# Ta2Co3Mo3 (Amm2): setting the change in volume per atom by pressure

For Ta2Co3Mo3 (Amm2), runs with PBE in SIESTA search for the pressure that brings the change in volume per atom to -1.04 %, within 0.10 %. At settings other than 2.5, 5, 7.5 and 10 GPa, no runs can be done.

With 7.5 GPa as the starting point, the value is -3.07 %. Since the value is too low and a single run cannot tell the direction, 2.5 GPa is tried next, giving -1.07 %. This falls within the tolerance, so the search for -1.04 % ends with two runs.